The biaxial strain in the (001) plane at which the maximum zone-centre phonon frequency without LO shift of RuSb2 (Pnnm) reaches 237.2 cm⁻¹, within 2.0 cm⁻¹, is sought by calculations with rev-vdW-DF2 in CP2K. Runs are possible only at the following settings: -2, -1, 0, +1 and +2 %.

A value of 232.2 cm⁻¹ results from the initial run at 0 %. This is too low, and one run does not show which way to go, so a second run is made at +1 %. It gives 222.4 cm⁻¹. As the result moved away from the target, the next run is placed on the other side, at -2 %, where 252.8 cm⁻¹ is obtained. The target is enclosed by the runs at -2 % and 0 %, so -1 % is calculated next and gives 242.5 cm⁻¹. Neither -1 % nor 0 % gives a result within the tolerance, although the target of 237.2 cm⁻¹ lies between them and no setting exists between the two. The best of them is 0 %, at 232.2 cm⁻¹. A straight line between their results meets 237.2 cm⁻¹ at about -0.5 %.